# Adjusting strain along [010] under uniaxial stress to reach a chosen volume per atom in Hf5CN4 (C2/m)

Task: find the strain along [010] under uniaxial stress at which the volume per atom of Hf5CN4 (C2/m) reached 11.846 Å³, within 0.004 Å³. Calculations were run with PBE in VASP 6.6.1. We could run the calculations at -1.5, -1, -0.5 and 0 %, and at no other settings.

A first calculation at -0.5 % gave 11.818 Å³. So far the result was too low. It is known that stretching a crystal usually gives it more volume. On that basis 0 % was chosen next. It gave 11.847 Å³. That met the target within the tolerance. The search was closed after two runs. Between the runs, interpolation gave about -0.017 % as the setting for exactly 11.846 Å³.